The task is to find which of 15 crystals of space group Imm2 reaches a mean nearest-neighbour distance of 2.427 Å ±0.020 Å. Candidates are run one by one with PBEsol in VASP. The mean atomic mass is already known for each candidate:

| candidate | mean atomic mass (u) |
|---|---|
| Al3In2Sb5 | 91.94 |
| TaWC2 | 97.20 |
| YGa3InN5 | 48.29 |
| Mn2PbTe2Se | 108.54 |
| ZrHfTi2NbN5 | 52.84 |
| InB2Sb3 | 83.62 |
| CoNiPt | 104.24 |
| Al2InAsP2 | 50.94 |
| TiTaVB3 | 52.03 |
| CsRbO2 | 62.59 |
| AlGaIn6Sb6P2 | 98.63 |
| Sc3GaInN5 | 38.94 |
| KLaSb | 99.92 |
| NbV2WSe8 | 84.20 |
| AlGaInP3 | 50.74 |

For crystals of space group Imm2, previous calculations show mean atomic mass and mean nearest-neighbour distance mostly rising together: a higher mean atomic mass, a larger mean nearest-neighbour distance. The choice follows from that.

First candidate CsRbO2, result 2.176 Å. As the value fell short of the target, InB2Sb3, whose mean atomic mass is higher at 83.62 u, was calculated next and gave 2.367 Å. A linear estimate from the last two points gives a mean atomic mass of about 90.23 u. Al3In2Sb5 (91.94 u) is nearest and gives 2.695 Å. Joining the last two results by a straight line, the target falls at a mean atomic mass of about 85.14 u. Next is NbV2WSe8, at 84.20 u: 2.431 Å. It matches 2.427 Å, which ends the search after four runs.